### Screening crystals of space group I-42m by maximum zone-centre phonon frequency without LO shift

Goal: a maximum zone-centre phonon frequency without LO shift of 192.55 cm⁻¹, within 20.00 cm⁻¹, among 13 crystals of space group I-42m. The maximum zone-centre phonon frequency without LO shift comes from MACE-MPA-0 calculations in MACE, one candidate at a time. The following table shows the bulk modulus of the candidates, as obtained in earlier calculations.

| candidate | bulk modulus (GPa) |
|---|---|
| V2CrO6 | 144.09 |
| Mg2InCuS4 | 58.95 |
| Mg2GaCuTe4 | 41.16 |
| ScGaAg2S4 | 54.69 |
| LiMg2InS4 | 47.08 |
| Zr2HfSiO8 | 214.66 |
| ZrZnCu2Se4 | 55.94 |
| Mg2AlAgS4 | 58.35 |
| ZnAu2SnTe4 | 39.64 |
| Mn2GaAgTe4 | 38.43 |
| Cu2HgSiSe4 | 56.98 |
| AlCu2AgTe4 | 45.42 |
| Mg2InAgS4 | 52.55 |

For crystals of space group I-42m, earlier results suggest that a higher bulk modulus mostly goes with a higher maximum zone-centre phonon frequency without LO shift, and the choice of candidates follows this. The first candidate is Mg2GaCuTe4, and its maximum zone-centre phonon frequency without LO shift comes out as 254.05 cm⁻¹. Too high, so I pick Mn2GaAgTe4, whose bulk modulus is lower at 38.43 GPa. Its result is 179.28 cm⁻¹. So this is the crystal that fits the target of 192.55 cm⁻¹. The search ends after two runs.